# The surface energy of films that contain scandium: a screening

Which of 14 films that contain scandium has a surface energy of 1.059 J/m², within 0.060 J/m²? We calculate the surface energy with PET-OMat-S in UPET 0.3.1, one candidate at a time. We know the mean nearest-neighbour distance of each candidate from earlier calculations, and the table shows these values.

```
candidate,crystal structure,film,mean nearest-neighbour distance (Å)
ScInN2(10-10),R-3m,3.8 Å,2.14
ScBC(11-20),P6_3/mmc,5.8 Å,1.89
ScInSe3(11-20),P6_3/mmc,8.6 Å,2.61
ScNbC2(11-20),R-3m,6.4 Å,2.10
YScInN3(110),I4mm,4.7 Å,2.22
ScWO4(010),Cmmm,3.5 Å,2.03
Sc2Sb(101),P4/nmm,11.0 Å,2.94
ScCu3(100),I4/mmm,3.9 Å,2.54
Sc5GeTe4(100),I4/m,13.7 Å,2.77
ScGaN2(11-20),P3m1,5.1 Å,1.96
Sc3In2N5(100),C2/m,4.7 Å,2.14
Sc2BiP(11-20),P6_3/mmc,5.7 Å,2.65
ScS(110),rock salt,7.3 Å,2.55
ScVSi2(010),Pmc2_1,10.1 Å,2.49
```

Earlier results for films that contain scandium show that those with a larger mean nearest-neighbour distance mostly have a lower surface energy, and this guides the choice of the next candidate.

For ScVSi2(010), the first candidate, the calculated surface energy is 1.600 J/m². This is too high, so the next candidate has a larger mean nearest-neighbour distance: Sc5GeTe4(100), with 2.77 Å. It gives 0.664 J/m². A linear estimate from the last two results points to a mean nearest-neighbour distance near 2.65 Å. The closest remaining candidate is Sc2BiP(11-20) (2.65 Å), which yields 1.092 J/m². That matches the target of 1.059 J/m², and the search stops after three runs.